At which share of S replaced by Te does the heat capacity at 300 K of Li2S (antifluorite) reach 22.28 J/(K·mol of atoms), within 0.07 J/(K·mol of atoms)? Calculations with PET-OMAD-S in UPET answer this. Runs are available only at 0, 25, 75 and 100 %.

Starting at 100 % gives a value of 22.92 J/(K·mol of atoms).

With the extreme setting, the first result was too high. The search therefore continued on the one remaining side with 75 %, which gave 22.85 J/(K·mol of atoms).

Continuing in the same direction, the next run at 0 % gives 21.50 J/(K·mol of atoms).

A linear estimate points to roughly 43 %, so the next run is at the nearest setting, 25 %. It gives 22.26 J/(K·mol of atoms).

This is within the tolerance. The search ends after four runs.

The table below lists all runs described above, in the order in which they were made.

```
share replaced (%),isobaric heat capacity at 300 K (J/(K·mol of atoms))
100,22.92
75,22.85
0,21.50
25,22.26
```